For PbAs2S4 (Pnma), the pressure is varied until the volume per atom is within 0.2 Å³ of 21.0 Å³. The runs use PET-OMat-S in UPET. Results can be obtained for 0, 2, 4 and 8 GPa, and for no setting in between or beyond.

Starting at 0 GPa, the result is 23.8 Å³. The value so far is too high. Since pressure lowers the volume per atom, the next setting is 4 GPa, which gives 21.1 Å³. This run is within the tolerance. No further settings are tried.